**Finding the biaxial strain in the (001) plane that gives NiPdPt2Si4 (Pm) a target in-plane stress**

We look for the biaxial strain in the (001) plane at which NiPdPt2Si4 (Pm) has an in-plane stress of 1.510 GPa, within 0.300 GPa, and run MACE-MPA-0 calculations in MACE to find it. Runs exist only at the following settings: -1.5, -0.75, +0.75 and +1.5 %.

We start at -1.5 % and obtain -3.622 GPa. So far the result is too low. Because more stretching needs more tensile stress, the next run uses -0.75 % and obtains -1.744 GPa.

The last two runs, joined by a straight line, point to about +0.55 %. The closest available setting, +0.75 %, gives 1.649 GPa. The target, 1.510 GPa, is reached within the tolerance, and the search stops.